Locating the biaxial strain in the (001) plane at which Cs2AlGaS4 (C2) attains a given minimum direct gap

For Cs2AlGaS4 (C2), the question is which biaxial strain in the (001) plane brings the minimum direct gap to 2.99 eV, within 0.01 eV. This is answered by calculations with rev-vdW-DF2 in CP2K. Runs are limited to -2.4, -1.2, 0, +1.2 and +2.4 %, and no intermediate settings are available.

The initial calculation at 0 % yields 3.03 eV. As the result is too high and the direction of change is not yet known, a second calculation follows at -1.2 %. It yields 3.08 eV. A linear estimate from the last two results places the target near +1.0 %. We therefore run at +1.2 %, the closest available setting, and obtain 2.99 eV. The target value is thus reached within the tolerance, and the search ends at this point.